**AlMo (Cmmm): finding the strain along [100] under uniaxial stress that gives a chosen minimum optical phonon frequency**

Using PET-OMat-S in UPET, I searched for the strain along [100] under uniaxial stress that brings the minimum optical phonon frequency of AlMo (Cmmm) to 112.19 cm⁻¹, within 2.00 cm⁻¹. The available settings are 0, +1.5, +3 and +4.5 %. No runs are possible between or beyond these values.

I started at 0 %, which gave 64.11 cm⁻¹. Starting from the extreme setting gave a result below the target, so there was only one direction left to go. I moved to +3 %, and the result was 97.30 cm⁻¹. A linear estimate from the last two runs points to about +4.3 %. I used +4.5 %, the closest available setting, and it gave 110.89 cm⁻¹. Since this lies within the tolerance, no further runs were needed. The search took three runs in total.

The runs described above appear in the table below, earliest first.

```
strain (%),min. optical phonon at Γ (cm⁻¹)
0,64.11
3,97.30
4.5,110.89
```